### Locating a target ionisation energy among films with (11-20) faces

The search concerns 11 films with (11-20) faces, of which one with an ionisation energy of 5.255 eV (within 0.100 eV) is wanted. Each ionisation energy is calculated separately with PW91 in GPAW. Prior to these calculations, the structures had been relaxed with r2SCAN.

Values of the band gap, obtained in earlier calculations, are given for each candidate in the following table.

| candidate | crystal structure | film | band gap (eV) |
|---|---|---|---|
| Mg2TeSe(11-20) | – | 8 Å, Te at the surface | 2.699 |
| Zn2BeSeS2(11-20) | P3m1 | 5.6 Å | 2.264 |
| InSb(11-20) | wurtzite | 7.0 Å | 0.772 |
| Mg2SeS(11-20) | – | 8 Å, S at the surface | 3.037 |
| KCrS2(11-20) | R-3m | 7.2 Å | 0.186 |
| HfSiC2(11-20) | P3m1 | 10.1 Å | 1.314 |
| AlInSbP(11-20) | R3m | 8.6 Å | 1.186 |
| MgSe(11-20) | – | 8 Å, Se at the surface | 2.869 |
| MgO(11-20) | wurtzite | 16.5 Å | 3.272 |
| GeSn2Te2Se(11-20) | P3m1 | 8.5 Å | 0.790 |
| ZnSiN2(11-20) | P3m1 | 4.6 Å | 1.157 |

Earlier results for films with (11-20) faces indicate that a larger band gap mostly comes with a higher ionisation energy, and the candidates are chosen with this in mind.

KCrS2(11-20) is calculated first and yields 3.407 eV. As the value is too low, Mg2TeSe(11-20) is calculated next, its band gap being larger at 2.699 eV. The result is 6.150 eV. Since the target has been exceeded, HfSiC2(11-20) is chosen for its smaller band gap of 1.314 eV, and it gives 3.805 eV. A band gap of about 2.170 eV is estimated for the target by a straight line through the last two points. Zn2BeSeS2(11-20), with 2.264 eV, comes nearest and yields 6.027 eV. The search was stopped after four runs. A band gap between 1.314 eV and 2.264 eV is indicated for the wanted crystal, but none of the remaining candidates lies in that interval. The nearest value, 6.027 eV, was found for Zn2BeSeS2(11-20).